Calculations with BLYP+U in VASP 6.6.1 are used to identify which of 12 crystals that contain oxygen reaches a band gap of 1.76 eV, within 0.07 eV. The candidates are treated one at a time. The geometries were not optimised in these calculations but taken from an earlier relaxation with PBEsol. The candidates are listed below together with their mean atomic mass, which is known beforehand.

| candidate | structure | mean atomic mass (u) |
|---|---|---|
| LiCuO | I4/mmm | 28.8 |
| GaIn3Cu4O8 | P-3m1 | 49.8 |
| Li2Mn3CoO8 | R3m | 26.1 |
| KCuO | I4/mmm | 39.5 |
| Ba2FeTeO6 | Fm-3m | 55.4 |
| NaCuO | I4/mmm | 34.2 |
| Sc3GaCu4O8 | P-3m1 | 36.7 |
| Al3GaCu4O8 | P-3m1 | 33.3 |
| CuO | P4_2/mmc | 39.8 |
| Ba2FeTeO6 | P4/mmm | 55.4 |
| VMnCuO4 | Cmcm | 33.3 |
| MnO | Cmc2_1 | 35.5 |

For crystals that contain oxygen, earlier work suggests a general tendency: where the mean atomic mass is higher, the band gap is mostly smaller. The search makes use of this.

For LiCuO, the first crystal examined, the result is 1.85 eV. Since the value is too high, the next candidate should have a higher mean atomic mass. Al3GaCu4O8, with 33.3 u, gives 1.96 eV. With Al3GaCu4O8, the value moved in the wrong direction, a reminder that the mean atomic mass is only a rough guide. The search proceeds. Since the value is too high, the next candidate should have a higher mean atomic mass. MnO, with 35.5 u, gives 1.38 eV. A linear estimate from the last two results gives a mean atomic mass of about 34.1 u. NaCuO is nearest among those left. Its mean atomic mass is 34.2 u, and it gives 1.77 eV. With this value close to 1.76 eV, the search has found its crystal after four runs.